We look for a minimum direct gap of 2.04 eV, within 0.10 eV, among 16 crystals of two elements. The candidates are calculated one after the other with r2SCAN+D3(BJ), run in the unnamed plane-wave code.

The table below gives the mean atomic mass of each candidate, which is known in advance.

\begin{tabular}{lrr}
\hline
candidate & structure & mean atomic mass (u) \\
\hline
NbCl5 & I4/m & 45.0 \\
SiC & C2/m & 20.0 \\
Bi2Se3 & Pnma & 131.0 \\
CS2 & Pbcn & 25.4 \\
InS & C2/m & 73.4 \\
NbCl5 & P2\_1/c & 45.0 \\
GeS2 & P4\_2/nmc & 45.6 \\
MgS & R3m & 28.2 \\
Bi2Te3 & R-3m & 160.2 \\
InSe & P-6m2 & 96.9 \\
MgI2 & P4\_2/nmc & 92.7 \\
SiO2 & C222\_1 & 20.0 \\
ZrSe2 & Pca2\_1 & 83.1 \\
SiS2 & I-42d & 30.7 \\
GaS & P6\_3mc & 50.9 \\
CuF2 & Pbca & 33.8 \\
\hline
\end{tabular}

A trend from earlier results guides the choice. Among crystals of two elements, those whose mean atomic mass is higher mostly have a minimum direct gap that is smaller.

We begin with Bi2Te3. Its minimum direct gap comes out as 0.70 eV. The result falls short of the target. So we look for a lower mean atomic mass and take InSe, with 96.9 u. Its result is 0.83 eV. Too low. To bring the value up, we move to a lower mean atomic mass. The next candidate is InS with 73.4 u, and it gives 2.00 eV. This crystal meets the target of 2.04 eV. The search took three runs.